**GePbB2O6 (R-3): the biaxial strain in the (0001) plane that gives a chosen density**

The density of GePbB2O6 (R-3) should reach 6.108 g/cm³ within 0.010 g/cm³. The biaxial strain in the (0001) plane is varied to find the point. Method: PBEsol, program: VASP. Calculations can be done for -3, -1.5, 0, +1.5 and +3 % and for no other settings.

Run 1, at 0 %: 5.989 g/cm³. The value so far is too low. It is known that stretching a crystal usually lowers its density. So the next setting is -1.5 %. It gives 6.046 g/cm³. A straight line through the last two runs reaches the target at about -3.1 %. The nearest available setting is -3 %. It gives 6.112 g/cm³. The value is within the tolerance. The target was 6.108 g/cm³. Runs made: three runs.